### The mean nearest-neighbour distance of V (bcc) as a function of pressure, and where it meets the target

We want to find the pressure at which V (bcc) has a mean nearest-neighbour distance of 2.5515 Å, within 0.0020 Å. The runs are done with SCAN, using GPAW 26.7.0. We should keep in mind that runs can only be made at the following settings: 0, 2.5, 5, 7.5 and 10 GPa.

A first run at 0 GPa yields 2.5829 Å.
The value so far is too high. Since pressure usually brings the atoms closer together, the next setting should lie on the side this indicates, and so we take 5 GPa, which gives 2.5622 Å.
If we draw a straight line through the last two points, it meets the target near 7.6 GPa. We take 7.5 GPa, the closest setting we have, and obtain 2.5526 Å.
That meets the tolerance, and we can stop after three runs.